Finding the share of Sc replaced by Al at which Sc2O3 (R-3c) reaches a target formation energy

For Sc2O3 (R-3c), which share of Sc replaced by Al brings the formation energy to -3.261 eV/atom? We accept a result within 0.020 eV/atom. Calculations are done with MACE-MPA-0, using MACE. Runs are possible only at 0, 25, 50, 75 and 100 %.

First run: 25 %. Result: -3.508 eV/atom. The value is too low. We do not yet know the direction, so we try 50 %. This gives -3.390 eV/atom. A straight line through the last two runs reaches the target at about 77 %. The nearest available setting is 75 %. It gives -3.251 eV/atom. That is close enough to -3.261 eV/atom. We stop here.